A search of crystals of space group R3m that contain tellurium for a given effective electron mass

Out of 12 crystals of space group R3m that contain tellurium, I looked for one with an effective electron mass of 0.197 mₑ, within 0.020 mₑ. Each candidate was calculated in turn using PBE in GPAW 26.7.0. Values of the band gap from earlier calculations are available for all the candidates and are listed in the table.

```
candidate   band gap (eV)
CdPbTe2              0.98
SrCaTeS              1.58
HgPbTe2              0.30
NaYTeSe              1.30
Tl3SbTe3             0.56
LiBiTe2              0.72
NaSbTeSe             0.78
Na2Li2TeSe           2.12
Ag3TeS3Cl            1.07
ZnCd3Te3Se           0.54
GeSnTeSe             0.42
ZnCd3TeSe3           0.50
```

Previous results indicate that, for crystals of space group R3m that contain tellurium, those with a larger band gap tend to have a larger effective electron mass as well. I used this to select the candidates.

For the first candidate, HgPbTe2, the effective electron mass is 0.105 mₑ. Since the result is too low, I moved to Tl3SbTe3, whose band gap is larger at 0.56 eV, and this gives 0.196 mₑ. This lies close enough to the target of 0.197 mₑ, so the search ended with this crystal after two runs.